We seek, among 13 crystals that contain iron, one whose band gap is 1.60 eV within 0.20 eV, calculating the band gap of one candidate at a time with HSE06 in VASP. Before these calculations, the structures had been relaxed with PBE.

The table gives the known mean atomic mass of each candidate.

| candidate | structure | mean atomic mass (u) |
|---|---|---|
| SrFeO3 | cubic perovskite | 38 |
| CrFeO3 | R3c | 31 |
| FePb2H6 | Fm-3m | 53 |
| AlFeAsN | P3m1 | 43 |
| MnFeS2O8 | C2/m | 25 |
| LiFePO4 | I-4 | 23 |
| AlFeBi2O6 | R3 | 60 |
| TaFeSb | half-Heusler | 120 |
| LiFeAsO4 | Pnma | 29 |
| LaFeO3 | P3m1 | 49 |
| Li4MnFe3As4O16 | Pm | 29 |
| LiFePO4 | Pnma | 23 |
| FeP2 | Pnnm | 39 |

Earlier results for crystals that contain iron show that those with a higher mean atomic mass mostly have a smaller band gap. This guides the choice among the candidates.

For LiFePO4 (Pnma), the first candidate, the band gap is 4.15 eV. Too high. Next candidate, higher in mean atomic mass: AlFeBi2O6 (60 u), with 3.14 eV. The last two results, joined by a straight line, place the target near a mean atomic mass of 116 u. TaFeSb, with 120 u, comes nearest and gives 1.61 eV. The result matches the target 1.60 eV, so this is the crystal looked for. The search stops after three runs.